The question is which biaxial strain in the (111) plane brings the band gap of CaTe (rock salt) to 1.36 eV, within 0.02 eV. Calculations with PBE+rVV10L in VASP answer it. The available settings are -3, -2, -1 and 0 %. No others can be run.

Starting at -1 % yields 1.39 eV. The value exceeds the target. One run cannot show which way to go. A second run at -2 % gives 1.31 eV. The search ends without a match. The target of 1.36 eV lies between the results for -2 % and -1 %. Both results fall outside the tolerance. -1 % comes closest, with 1.39 eV. Linear interpolation puts the target at about -1.4 %.